Calculations with LDA, performed in VASP, are used to locate the biaxial strain in the (0001) plane at which Nb6Zn7 (R-3m) has a density of 9.14 g/cm³, within 0.03 g/cm³. Within this study, a crystal can be computed at -4.5, -3, -1.5 and 0 % only.

Starting at 0 % gives a value of 8.80 g/cm³. It is well established that stretching a crystal usually lowers its density. As the current result was too low, the setting -3 % was the sensible next choice, and it returned 9.14 g/cm³. With this result inside the tolerance, the search is complete after two runs.